Finding the biaxial strain in the (0001) plane at which ZnS (wurtzite) reaches a target in-plane stress

At which biaxial strain in the (0001) plane does the in-plane stress of ZnS (wurtzite) come to 3.1 GPa, within 0.4 GPa? This was determined from PBE calculations in SIESTA. Within this study, runs can be made at -2.4, -1.2, +1.2 and +2.4 % and at no other setting.

The first run, at −2.4 %, gives −3.8 GPa. At this stage the result was too low. It is known that more stretching needs more tensile stress, so +1.2 % was chosen next, giving 1.6 GPa. From a straight line through the two most recent points, the target lies at roughly +2.2 %. At +2.4 %, the closest setting available, we obtain 3.4 GPa. Since this result is within the tolerance, no further runs were needed. In total, the search took three runs.